This section seeks the strain along a shortest lattice vector under uniaxial stress at which HfSnS4 (single layer) attains a band gap of 0.364 eV, to within 0.003 eV, using PBEsol as implemented in Quantum ESPRESSO 7.5. Calculations are available only at 0, +1.5, +3 and +4.5 %, so the answer can be given only in terms of these settings.

Starting at 0 %, the first run returns 0.255 eV. With the first run at one end of the range producing a value that was too low, only settings lying on one side were left to examine. Of these, +1.5 % came next, and the result was 0.364 eV. With this value inside the tolerance, the search is complete, having taken two runs in total.